## Screening crystals that contain antimony for a specified minimum direct gap

With B3LYP in VASP, 10 crystals that contain antimony are calculated one at a time until a minimum direct gap within 0.100 eV of 3.990 eV is found. No relaxation was performed at this stage. The structures had already been relaxed with PBEsol. The mean atomic mass of each candidate is already known and is listed below.

```
candidate	mean atomic mass (u)
In2SbAs (P-4m2)	107
NaAg2SbTe4 (I-42m)	109
NaIn3Sb2Te2 (P-4m2)	108
AlGaIn2Sb4 (R3m)	102
TaSbO5 (I4mm)	55
Ga2SbAs (P-4m2)	84
TiCoSb (half-Heusler)	76
BiSbO4 (P2_1/c)	66
Sb2Se5 (P2_1/c)	91
Ca3Sb2 (P-3m1)	73
```

Earlier results for crystals that contain antimony show that those with a higher mean atomic mass mostly have a smaller minimum direct gap. This guides the choice of candidates.

TiCoSb is calculated first, giving a minimum direct gap of 2.908 eV. Below target. Next: TaSbO5, lower mean atomic mass (55 u). Result: 4.034 eV. The value 4.034 eV for TaSbO5 satisfies the target of 3.990 eV, which ends the search after two runs.